### Finding a crystal with a target elastic constant C13 among crystals of space group R3m

The aim is to find, among 12 crystals of space group R3m, a crystal whose elastic constant C13 is 26 GPa to within 3 GPa. The elastic constant C13 was computed with MACE-MPA-0 in MACE 0.3.16, one candidate at a time. For each candidate, the mean nearest-neighbour distance is already known from earlier calculations, as listed below.

```
candidate   mean nearest-neighbour distance (Å)
YSc2Ga2N5                                 2.217
GeTe                                      2.845
VWC2                                      1.950
GaIn6P7                                   2.545
Cd2AgAuSb2                                2.881
AgSnTeSe                                  2.920
Ga4InSbP4                                 2.428
Si8SnC                                    2.257
Hg5Se2S3                                  2.623
HfTiC                                     2.176
TiTaC                                     2.137
SnPbSeS                                   2.987
```

In earlier results for crystals of space group R3m, the mean nearest-neighbour distance and the elastic constant C13 mostly move in opposite directions, so that a larger mean nearest-neighbour distance goes with a lower elastic constant C13. We use this to pick candidates.

A first calculation for GeTe gives 20 GPa. This is below the target, so we turned to GaIn6P7, whose mean nearest-neighbour distance of 2.545 Å is smaller. Its result is 42 GPa. Too high a value calls for a larger mean nearest-neighbour distance. The next candidate is Hg5Se2S3, at 2.623 Å, and it gives 30 GPa. We ended the search at this point. Both the values obtained so far and the rule used to pick candidates indicate that the wanted crystal should have a mean nearest-neighbour distance between 2.623 Å and 2.845 Å. No candidate left untried lies in this window. The nearest value came from Hg5Se2S3 (30 GPa).